At what share of In replaced by Al does the lattice parameter c of GaIn3N4 (Cm) reach 5.96 Å, to within 0.03 Å? We answer this with calculations using PET-OMAD-S in UPET. We can carry out runs at 0, 33.3, 66.7 and 100 % and at no other settings.

Starting at 33.3 %, we find 5.81 Å. The value is too low, but from one run we cannot tell the direction. So we try 66.7 %, which gives 5.61 Å. By a straight-line estimate from the two latest runs, we need about 8 %. The closest setting is 0 %, which gives 5.98 Å. This meets the tolerance, and no further runs are needed.